Which of the 11 crystals with the rock-salt structure has a minimum direct gap of 5.6 eV, to within 0.2 eV? The minimum direct gap is calculated for one candidate at a time with PBEsol in VASP 6.6.1.

Values of formation energy from earlier calculations are available for all candidates:

| candidate | formation energy (eV/atom) |
|---|---|
| PbSe | -0.541 |
| RbF | -2.678 |
| AgCl | -0.416 |
| KH | -0.218 |
| LiF | -2.978 |
| CaO | -3.089 |
| CsH | -0.200 |
| KBr | -1.851 |
| NaF | -2.717 |
| MgO | -2.825 |
| PbTe | -0.375 |

For crystals with the rock-salt structure, earlier calculations indicate that a smaller minimum direct gap mostly accompanies a higher formation energy. The candidates are ranked accordingly.

The calculation for NaF, the first candidate, yields a minimum direct gap of 6.2 eV.

The result lies above the target. We therefore move to a higher formation energy and try RbF (-2.678 eV/atom), which gives 5.7 eV.

The value is close enough to 5.6 eV, so this is the crystal required.